At which biaxial strain in the (001) plane does the strain normal to the plane of Co3Ag (Pmmm) reach -1.7 %, within 0.4 %? We answer this with calculations using PET-OMat-S in UPET. Runs are available at -3, -1.5, +1.5 and +3 % and at no other settings.

A first calculation at +3 % yields -3.2 %. The value so far is too low. We know that a crystal that is stretched in a plane usually gets thinner across it, so the next setting to try is -1.5 %. It gives 2.0 %. From a linear estimate through the last two runs we get about +1.7 %, so we run at the nearest available setting, +1.5 %. It gives -1.7 %. This lies within the tolerance, so we are done.